At which biaxial strain in the (001) plane the volume per atom of PbS (rock salt) comes to 26.03 Å³, within 0.10 Å³, is settled here by calculations with PET-OMAD-S in UPET 0.3.1. Only the settings -1.5, 0, +1.5 and +3 % were available for the runs.

First, 0 % is tried, giving 25.74 Å³. It is known that stretching a crystal usually gives it more volume. With the present value too low, the next run therefore uses +3 %, which yields 27.16 Å³. With the target bracketed by the runs at 0 % and +3 %, the setting +1.5 % in between is chosen next. The result is 26.44 Å³. Between the neighbouring settings 0 % and +1.5 %, the results bracket the target of 26.03 Å³ without either falling inside the tolerance. The search therefore finds no suitable setting. Closest is 0 %, which gives 25.74 Å³, and a straight line between the two results meets the target at about +0.6 %.

The table below lists all runs described above, in the order in which they were carried out.

| strain (%) | volume per atom (Å³) |
|---|---|
| 0 | 25.74 |
| 3 | 27.16 |
| 1.5 | 26.44 |